# Tuning the density of NaSn2As2 (R-3m) by biaxial strain in the (0001) plane

Aim of this experiment: find the biaxial strain in the (0001) plane that brings the density of NaSn2As2 (R-3m) to 5.33 g/cm³ (tolerance 0.01 g/cm³). Method: PET-OMAD-S, as implemented in UPET. Keep in mind that calculations are possible at -1.5, -0.75, 0, +0.75 and +1.5 % and at no other settings.

Run 1 is made at +0.75 %. Result: 5.29 g/cm³. Known from physics: stretching a crystal usually lowers its density. With the current value too low, the search moves to 0 % and obtains 5.35 g/cm³. The search ends without a match. The settings 0 % and +0.75 % are neighbours, and the target of 5.33 g/cm³ lies between their results, but neither result is within the tolerance. The closer of the two is 0 %, with 5.35 g/cm³. A straight line between the two results reaches the target at about +0.25 %.